The goal is a band gap of 1.98 eV for NbInO4 (Cmmm), within 0.01 eV. We vary the biaxial strain in the (010) plane and calculate with PBEsol in GPAW. Calculations are available only at 0, +1.2, +2.4 and +3.6 %.

A first run at 0 % yields 2.06 eV. The search began at an end of the available settings. That result exceeds the target. The next candidate is +2.4 %, on the only side left. It yields 1.90 eV.

A straight line through the last two runs reaches the target at about +1.2 %. The nearest available setting is +1.2 %. It gives 1.98 eV. This value is close enough to 1.98 eV. The search is complete after three runs.